To find which of 14 crystals of three elements reaches an elastic constant C11 of 131.78 GPa within 10.00 GPa, calculations with SevenNet-0 in SevenNet are made candidate by candidate.

For each candidate, earlier calculations give the volume per atom shown in the table.

```
candidate         structure  volume per atom (Å³)
Al4CuRu              P4/mmm                  17.0
TiAl2Cu              P4/mmm                  14.9
Cd2TeS                 P3m1                  31.1
AlCuAu         half-Heusler                  17.3
Nb2CN                P4/mmm                  11.2
CsBaH3     cubic perovskite                  26.6
Nb2SnO6               P-3m1                  11.9
Hf2TiN2                 R3m                  13.3
V10Si3Sn3             P-62m                  15.2
B2SbAs                P-4m2                  16.1
V4FeS8                F-43m                  17.0
SrLaCu10             P6/mmm                  15.9
YPtBi              P4_2/mmc                  26.2
VGaO3                   R-3                  10.4
```

The choice is guided by earlier results for crystals of three elements: in these, a larger volume per atom mostly comes with a lower elastic constant C11.

To begin with, Nb2SnO6 is calculated and yields 240.48 GPa.

Too high a result calls for a larger volume per atom, and AlCuAu, with 17.3 Å³, gives 107.24 GPa.

A straight line through the last two results puts the target at a volume per atom of about 16.3 Å³. Of those left, B2SbAs comes nearest (16.1 Å³), and it gives 203.97 GPa.

That is too high, so a crystal with a larger volume per atom comes next: Al4CuRu, whose volume per atom is 17.0 Å³. It gives 130.30 GPa.

The crystal thus meets the target within the tolerance, and the search ended.